## Sifting through crystals of space group I4/mmm for a given Young's modulus

Among 8 crystals of space group I4/mmm, the aim is one with a Young's modulus of 174.2 GPa, give or take 4.0 GPa. The Young's modulus is calculated with rigid-ion Morse in LAMMPS for one candidate after another.

Earlier calculations already give the volume per atom of each candidate, as the table shows.

| candidate | volume per atom (Å³) |
|---|---|
| CaZn2O3 | 11.0 |
| BaSrCa2Ti4O12 | 11.9 |
| Ba3Sn2O7 | 15.4 |
| Ba2SrCaTi4O12 | 12.3 |
| Ca4ZnO5 | 12.9 |
| Ba3Zr2O7 | 16.1 |
| Mg5Zn2O7 | 9.4 |
| Mg4MnO5 | 9.8 |

For crystals of space group I4/mmm, earlier calculations suggest that the Young's modulus is mostly lower when the volume per atom is larger. The choice of candidates follows that trend.

To begin, Mg4MnO5 is calculated. Its Young's modulus is 237.4 GPa. Too high, then. Next is Ca4ZnO5, whose volume per atom of 12.9 Å³ is larger, and it yields 173.7 GPa. This crystal fits, and the search ends here.